# Cu2HgGeS4 (I-42m): share of S replaced by Te needed for a chosen mean nearest-neighbour distance

This search looks for the share of S replaced by Te that brings the mean nearest-neighbour distance of Cu2HgGeS4 (I-42m) to 2.4524 Å, within 0.0100 Å, using r2SCAN in VASP. Possible settings: 0, 25, 50, 75 and 100 % only.

Starting at 50 %: 2.4229 Å.

The result lies below the target, so a second run at 0 % is needed to find the direction. It gives 2.3043 Å.

Wrong direction. Going to the other side, to 75 %, gives 2.4496 Å.

This is within the tolerance, so the search ends.